Using PBEsol in Quantum ESPRESSO, I searched for the strain along [001] under uniaxial stress that brings the mean nearest-neighbour distance of PbTiO3 (P4mm) to 2.0008 Å, within 0.0005 Å. Runs can be done at -1.5, -0.75, 0, +0.75 and +1.5 % and at no other setting.

My first run was at +0.75 %. It gave 1.9957 Å.

The result lies below the target, but one run says nothing about the direction, so I added a run at -0.75 %. That gave 2.0006 Å. Since this lies within the tolerance, no further runs were needed. The search took two runs in total.